The study seeks the biaxial strain in the (0001) plane at which GaBP2 (P3m1) has a maximum zone-centre phonon frequency without LO shift of 706.9 cm⁻¹, within 0.5 cm⁻¹. We run PBEsol in VASP 6.6.1 to find it. Runs are available at 0, +1.2, +2.4 and +3.6 % and at no other setting.

A first calculation at +1.2 % gives 703.1 cm⁻¹.

Since the value falls short of the target and one run gives no direction, we add a run at 0 %. It returns 706.8 cm⁻¹. This is within the tolerance, so the search ends.